# Screening crystals with the rock-salt structure that contain antimony by mean nearest-neighbour distance

Search among 8 crystals with the rock-salt structure that contain antimony for a mean nearest-neighbour distance of 2.872 Å, within 0.010 Å. Each candidate is calculated separately with SevenNet-0, using SevenNet. The candidates, with their known mean atomic mass:

| candidate | mean atomic mass (u) |
|---|---|
| NdSb | 133.00 |
| SnSb | 120.23 |
| AlSb | 74.37 |
| InSb | 118.29 |
| GaSb | 95.74 |
| CeSb | 130.94 |
| YSb | 105.33 |
| ScSb | 83.36 |

In earlier results for crystals with the rock-salt structure that contain antimony, the mean atomic mass and the mean nearest-neighbour distance mostly rise together: a higher mean atomic mass, a larger mean nearest-neighbour distance. This trend guides the search among the candidates. We start with InSb. The result is 3.067 Å. The value is above the target. The next candidate, ScSb, has a lower mean atomic mass of 83.36 u and yields 2.957 Å. Too high, so a lower mean atomic mass is chosen: AlSb, at 74.37 u. Result: 2.875 Å. This is the crystal that was looked for. The search took three runs.